This search looks for the biaxial strain in the (100) plane at which the mean nearest-neighbour distance of CoNiSiGe (P4mm) hits 2.386 Å to within 0.001 Å, using PET-OMat-S as implemented in UPET 0.3.1. Only -3, -1.5, 0, +1.5 and +3 % are available as settings for a run.

A first calculation at 0 % yields 2.367 Å.

The current result is too low. It helps to recall that stretching a crystal usually moves its atoms apart. Following that, we moved to +1.5 %, with a result of 2.386 Å.

That is close enough to 2.386 Å to count, so the search ends after two runs.